For ZrHf2TiN4 (C2/m), the strain along [100] under uniaxial stress is sought at which a transverse strain of 0.582 % is obtained, with a tolerance of 0.050 %. All runs were carried out with r2SCAN in VASP. The set of settings for which runs are possible is limited to -2, -1, +1 and +2 %.

The first calculation, at +1 %, gives −0.256 %. Because a crystal that is stretched in one direction usually shrinks across it, and the current value is too low, the search was moved to −1 %. There, 0.276 % was obtained.

Assuming a linear dependence between the last two points, the target would be reached at about −2.2 %. At −2 %, the nearest setting available, 0.553 % is obtained. The target value, 0.582 %, is thus reached within the tolerance, and the search was stopped.